For Co3Ni4Cu (P3m1), the biaxial strain in the (10-10) plane is varied until the volume per atom equals 10.74 Å³ within 0.02 Å³. Each run uses MACE-MPA-0 in MACE. The available settings are restricted to -3, -2, -1 and 0 %.

At −1 %, the first calculation yields 10.92 Å³.

With the result too high, the search turns to the side indicated by physics: stretching a crystal usually gives it more volume. Accordingly, −3 % is run next and returns 10.67 Å³.

A straight line through the last two runs reaches the target at about −2.4 %. The nearest available setting is −2 %, which gives 10.79 Å³.

The target of 10.74 Å³ lies between the results for −3 % and −2 %, two neighbouring settings, but neither result is within the tolerance. The search ends without a match. The closest result is 10.79 Å³, from −2 %. A straight line between the two results reaches 10.74 Å³ at about −2.4 %.